Which of 13 films with (11-20) faces that contain nitrogen has a band gap of 1.0 eV, within 0.1 eV? The band gap is calculated with PBEsol in VASP for one candidate at a time.

The mean nearest-neighbour distance of each candidate is known from earlier calculations:

```
candidate       crystal structure                    film  mean nearest-neighbour distance (Å)
Ta2NbN3(11-20)                  –  9 Å, Nb at the surface                               2.1467
ScAlN2(11-20)                   –  8 Å, Al at the surface                               2.0106
Ca2N(11-20)                     –  9 Å, Ca at the surface                               2.2641
TiAlN2(11-20)                P3m1                   9.5 Å                               1.8782
Al2GaN3(11-20)               P3m1                   9.4 Å                               1.8570
GaInAsN(11-20)               P3m1                   7.2 Å                               2.1454
AlGaAsN(11-20)                R3m                   7.0 Å                               2.0206
InAlN2(11-20)                 R3m                   6.6 Å                               1.9006
NbVN2(11-20)                P-6m2                   8.6 Å                               2.0099
MgSnN2(11-20)                P3m1                   5.1 Å                               2.0065
In2PN(11-20)                  R3m                   5.7 Å                               2.2134
AlBPN(11-20)                  R3m                   9.5 Å                               1.7154
ZnSiN2(11-20)                 R3m                   7.6 Å                               1.7608
```

Among films with (11-20) faces that contain nitrogen, a larger mean nearest-neighbour distance mostly goes with a smaller band gap, according to earlier results. The search uses this.

NbVN2(11-20) is calculated first: 0.0 eV. Below target. ZnSiN2(11-20), whose mean nearest-neighbour distance is smaller at 1.7608 Å, gives 1.2 eV. Linear estimate: target at mean nearest-neighbour distance ≈ 1.8023 Å. The closest remaining candidate, Al2GaN3(11-20) at 1.8570 Å, gives 2.2 eV. Against the rule of thumb, Al2GaN3(11-20) lies further from the target. So mean nearest-neighbour distance does not decide alone. The search goes on. A candidate with a larger mean nearest-neighbour distance should bring the value down. The next one is MgSnN2(11-20), whose mean nearest-neighbour distance is 2.0065 Å, and it gives 0.3 eV. From a straight line through the last two points, the target corresponds to a mean nearest-neighbour distance of about 1.9514 Å. InAlN2(11-20), at 1.9006 Å, comes nearest among those left and yields 1.0 eV. With a target of 1.0 eV, this crystal meets the criterion, and no further crystals are needed.